At which pressure does the band gap of NaLaTi2O6 (Pmm2) come to 2.157 eV, within 0.005 eV? The question was answered with PBE calculations carried out in Quantum ESPRESSO 7.5. The calculations start from structures that had already been relaxed with LDA. Runs are available at 0, 2.5, 5, 7.5 and 10 GPa and at no other settings, which means the setting in question can only be one of these.

Starting at 10 GPa, the calculation gives 2.179 eV. The first run sat at one end of the available settings, and its value came out too high. That left settings on one side only, so the search moved to 7.5 GPa, which gave 2.154 eV. This lies within the tolerance, so the search ends here after two runs.